Search over pressure for KZnF3 (cubic perovskite). Target transverse speed of sound: 3.05 km/s within 0.02 km/s. Each run is a PBEsol calculation in VASP. The available settings are 0, 3, 6 and 12 GPa. No others can be run.

At 0 GPa, the first calculation gives 3.02 km/s. An extreme setting was used for the first run. The value it gave was too low. The search can only move one way from there. 3 GPa came next. It gave 3.11 km/s. Result: no available setting fits. The target of 3.05 km/s falls between 0 GPa and 3 GPa. Neither result is within the tolerance. Best result: 0 GPa, with 3.02 km/s. A straight line between the two would hit the target near 1.0 GPa.